For ZnSiAs2 (I-42d), the biaxial strain in the (001) plane is sought at which the mean nearest-neighbour distance comes to 2.392 Å, with a tolerance of 0.001 Å. Each run is a PET-OMat-S calculation in UPET. Calculations are available only at -3, -2, -1 and 0 %.

The search starts at 0 %, where the result is 2.415 Å. So far the value is too high. It is known that stretching a crystal usually moves its atoms apart. The next run accordingly used -2 % and obtained 2.400 Å.

A straight line through the last two runs reaches the target at about -3.1 %. The nearest available setting is -3 %, which gives 2.392 Å. The result is close enough to 2.392 Å to lie within the tolerance, so the search stops here.